Calculations with PBE in VASP 6.6.1 are used to find the biaxial strain in the (001) plane at which the strain normal to the plane of HfO2 (Pca2_1) comes to -0.71 %, within 0.08 %. Only the settings -1.5, -0.75, +0.75 and +1.5 % are available for the runs.

A first run was made at -1.5 %, giving 0.91 %. The value obtained so far is too high. Since a crystal that is stretched in a plane usually gets thinner across it, the next run is made with -0.75 %, which gives 0.44 %. According to a straight line through the last two points, the target lies at about +1.09 %. A run at the nearest setting, +0.75 %, yielded -0.41 %. A straight line through the last two runs reaches the target at about +1.28 %. The nearest available setting, +1.5 %, was run next and gave -0.76 %. The tolerance is met, so the search is ended here.